The question addressed was at what pressure the lattice parameter c of LaC2 (I4/mmm) would be 6.415 Å, with a tolerance of 0.008 Å. It was answered by a series of PBEsol calculations in VASP. No settings other than 0, 4, 8 and 12 GPa could be used for the runs.

The initial setting was 0 GPa, for which 6.528 Å was obtained. The current value was too high, and because pressure usually shortens the lattice parameters, the search turned to the side this implied. At 8 GPa the result was 6.430 Å. Since the last step had not gone far enough, the next run was made beyond it, at 12 GPa, yielding 6.388 Å. The search ended without a setting inside the tolerance. Results at the adjacent settings 8 GPa and 12 GPa bracketed the target of 6.415 Å, with 8 GPa the closer at 6.430 Å. Interpolating linearly, the target would have been reached at roughly 9.4 GPa.

Every run mentioned above appears in the following table, arranged in the order of execution.

| pressure (GPa) | c (Å) |
|---|---|
| 0 | 6.528 |
| 8 | 6.430 |
| 12 | 6.388 |